The aim is to find, among 11 aluminium-doped crystals, one with a substitution energy of -1.502 eV to within 0.100 eV. I compute the substitution energy for one candidate at a time using PET-OMat-S+D3(BJ) in UPET.

Earlier calculations give the distance to the site's neighbours for each candidate, as summarised below.

| candidate | crystal structure | defect | mean distance to neighbours (Å) |
|---|---|---|---|
| Mg3Zn5O8 | Cm | Al-doped, cell of 32 atoms | 1.8056 |
| Ti2PdPtSi2 | Pmn2_1 | Al-doped, cell of 24 atoms | 2.6003 |
| TiSiC2 | P3m1 | Al-doped, cell of 32 atoms | 2.0078 |
| Ba2Ge | Pnma | Al-doped, cell of 24 atoms | 3.6083 |
| SiO2 | P4_2/mnm | Al-doped, cell of 24 atoms | 1.8621 |
| CdTe | wurtzite | Al-doped, cell of 36 atoms | 2.6569 |
| ZnCd2S3 | P3m1 | Al-doped, cell of 24 atoms | 2.3190 |
| InSe | P-6m2 | Al-doped, cell of 32 atoms | 2.5172 |
| HfSnS4 | Imma | Al-doped, cell of 24 atoms | 2.4521 |
| Ge2SiN4 | P1 | Al-doped, cell of 28 atoms | 1.8521 |
| Si3Ge3N8 | P-6 | Al-doped, cell of 28 atoms | 1.8433 |

Since earlier results for aluminium-doped crystals mostly pair a larger distance to the site's neighbours with a higher substitution energy, I use the distance to the site's neighbours to pick which candidate to try.

A first calculation for Al-doped Ti2PdPtSi2 yields 0.778 eV.

Too high. A crystal with a smaller distance to the site's neighbours comes next, namely Al-doped Mg3Zn5O8 at 1.8056 Å, which gives -2.500 eV.

A linear estimate from the last two points gives a distance to the site's neighbours of about 2.0475 Å. I therefore calculate Al-doped TiSiC2, with 2.0078 Å the closest remaining, and get 1.248 eV.

Following a straight line through the last two results, the target should lie near a distance to the site's neighbours of 1.8594 Å. The closest remaining candidate, Al-doped SiO2 at 1.8621 Å, gives 1.225 eV.

The result exceeds the target. I therefore choose Al-doped Si3Ge3N8, whose distance to the site's neighbours is smaller at 1.8433 Å, and obtain -1.458 eV.

I therefore take this crystal as the one I was looking for, since its result meets the target within the tolerance. In total I made five runs.